At which biaxial strain in the (001) plane does Ge3PbSe4 (Pm) attain a band gap of 1.16 eV within 0.02 eV? I address this question with r2SCAN+rVV10 in VASP. I could only run calculations at -1.5, 0, +1.5 and +3 %, so the answer is restricted to these settings.

I start at 0 % and obtain 0.93 eV. Since the result is too low and one run does not indicate the direction, I add a run at +1.5 %, which gives 1.10 eV. The change was in the right direction yet too small. I move further, to +3 %, and obtain 1.16 eV. The result agrees with 1.16 eV within the tolerance, which concluded the search. In total I made three runs.

The runs are summarized below in the order in which they were made.

| strain (%) | band gap (eV) |
|---|---|
| 0 | 0.93 |
| 1.5 | 1.10 |
| 3 | 1.16 |